Among 11 crystals that contain hafnium, I search for a formation energy of -1.68 eV/atom within 0.10 eV/atom, using MACE-MPA-0 in MACE for one candidate after another. From earlier calculations, I already have the mean nearest-neighbour distance for every candidate:

| candidate | structure | mean nearest-neighbour distance (Å) |
|---|---|---|
| HfSiC2 | R3m | 1.98 |
| HfS2 | P2_1/c | 2.57 |
| ZrHfGe2O6 | P4/mmm | 2.20 |
| Hf4CN3 | Pmmm | 2.26 |
| SrHfNi2Sb2 | R3m | 2.64 |
| ZrHf3O8 | I-42m | 2.06 |
| Hf3Ta | Pmm2 | 3.05 |
| Hf4N3 | I4/mmm | 2.23 |
| HfSn2Pb3O9 | Cmmm | 2.20 |
| HfHgO3 | R-3c | 2.14 |
| HfTa3Nb2N6 | P3m1 | 2.21 |

My choice was guided by earlier results for crystals that contain hafnium. In these, a larger mean nearest-neighbour distance mostly comes with a higher formation energy.

Starting with HfHgO3, I obtain a formation energy of -2.34 eV/atom. The last result falls short, so I turn to Hf4CN3, whose mean nearest-neighbour distance of 2.26 Å is larger. This gives -1.67 eV/atom. So this crystal is the one I was looking for, found after two runs.